Search over strain along [010] under uniaxial stress for a chosen minimum direct gap in LiNbO3 (P2_1/c)

The aim is to find the strain along [010] under uniaxial stress at which the minimum direct gap of LiNbO3 (P2_1/c) reaches 3.406 eV, to within 0.004 eV. The minimum direct gap is calculated with PBEsol in VASP 6.6.1. Calculations are available only at the following settings: 0, +1, +2 and +3 %.

The first run, at 0 %, gives 3.423 eV. The search proceeds to +2 % and obtains 3.385 eV. This follows from the first run, made at the edge of the range, having returned too high a value, which left only one side to explore. A linear estimate from the last two runs puts the target at about +0.9 %. The closest setting available is +1 %, and it gives 3.407 eV. With 3.407 eV at +1 %, the target is reached.